### Matching a required effective hole mass within crystals of space group P-3m1

Among 16 crystals of space group P-3m1, we look for one whose effective hole mass equals 1.21 mₑ within 0.04 mₑ. GPAW 26.7.0 calculates the effective hole mass at the PBEsol level for one candidate at a time. We already know the minimum direct gap of each candidate from earlier calculations, listed here.

| candidate | minimum direct gap (eV) |
|---|---|
| Ba3ZrTi2O9 | 2.3 |
| CaCu2Te2 | 1.1 |
| LaLuO3 | 4.0 |
| CaAg2S2 | 0.8 |
| KNaBr2 | 4.1 |
| Hf2N2O | 2.0 |
| Sr3ZrTi2O9 | 2.4 |
| CaMg2N2 | 2.1 |
| Sr3SeO2 | 1.8 |
| Ba3ZrPb2O9 | 1.1 |
| Cs4PdPtC4 | 1.5 |
| Ba3SeO2 | 1.6 |
| CaCu2S2 | 1.1 |
| LuScAl2O6 | 4.0 |
| Zr2SN2 | 1.6 |
| Mg4ZnHgO6 | 1.2 |

For crystals of space group P-3m1, earlier results link a larger minimum direct gap to a larger effective hole mass in most cases, and the search follows this trend.

1. We start with Ba3ZrPb2O9, which gives 1.12 mₑ.
2. To raise the value, we pick a crystal with a larger minimum direct gap, Cs4PdPtC4 at 1.5 eV. It gives 0.47 mₑ.
3. Cs4PdPtC4 breaks the rule of thumb and moves the value away from the target. Other factors besides minimum direct gap clearly matter, so the search proceeds. To raise the value, we pick a crystal with a larger minimum direct gap, CaMg2N2 at 2.1 eV. It gives 0.46 mₑ.
4. Against expectation, CaMg2N2 shifts the result away from the target. We conclude that minimum direct gap alone does not control it and continue. To raise the value, we pick a crystal with a larger minimum direct gap, Ba3ZrTi2O9 at 2.3 eV. It gives 1.14 mₑ.
5. From the last two results, a linear estimate gives a minimum direct gap of about 2.3 eV. The closest candidate left is Sr3ZrTi2O9 (2.4 eV), which gives 1.19 mₑ.

That value meets the target, which identifies this crystal and ends the search.